Which pressure brings the volume per atom of Zn4CdTe5 (I-4m2) to a set value

At which pressure does Zn4CdTe5 (I-4m2) have a volume per atom of 26.86 Å³, within 0.10 Å³? To find out, we run bond-order calculations in LAMMPS at several settings. Calculations are available only at 0, 2, 4 and 6 GPa, so the answer has to be chosen from among these settings.

A first calculation at 0 GPa yields 28.59 Å³. We know that pressure lowers the volume per atom. With the value so far too high, this tells us to continue with 2 GPa, and that run yields 27.61 Å³. The linear estimate from the last two runs is about 3.5 GPa, so the next run is at the nearest available setting, 4 GPa. It gives 26.82 Å³. This is within the tolerance, so the search ends here after three runs.